I looked for a minimum direct gap of 1.4 eV, within 0.1 eV, among 16 crystals of four elements. Each candidate was calculated in turn, using SCAN+rVV10 in VASP 6.6.1. Before these runs, the structures were relaxed with a different method, r2SCAN. Here are the candidates with their known mean atomic masses:

| candidate | structure | mean atomic mass (u) |
|---|---|---|
| TaVBi2O8 | P2/c | 64.82 |
| AlGa4As2P3 | R3m | 54.86 |
| BeAg2SnSe4 | I-4 | 82.42 |
| ZrZnCu2Se4 | I-42m | 74.95 |
| MgSn2Pb3Te6 | C2/m | 137.41 |
| ZnIn4P4S | R3m | 68.06 |
| TaBi2SbO8 | P2/c | 70.72 |
| AlB4As2P3 | R3m | 31.30 |
| TiZnCu2Se4 | I-42m | 69.53 |
| CuSeCN | P6_3mc | 42.13 |
| CdAg2SiS4 | I-42m | 60.56 |
| AlCuSeS | P-4 | 50.39 |
| Zn2SiSnO6 | R3 | 37.35 |
| CuBSeS | P-4 | 46.35 |
| GaCuSeS | P-4 | 61.08 |
| CuCNO | P6_3mc | 26.39 |

For crystals of four elements, earlier results show a clear trend. A higher mean atomic mass usually means a smaller minimum direct gap. So I picked candidates with that in mind. The first run was for ZnIn4P4S. It gave a minimum direct gap of 0.9 eV. The value was too low, so the next candidate needed a lower mean atomic mass. AlCuSeS has 50.39 u. Its result was 1.9 eV. A linear estimate from the last two results points to a mean atomic mass near 59.23 u. The closest remaining candidate is CdAg2SiS4 (60.56 u). The result was 1.4 eV. This one fits, so I stopped here.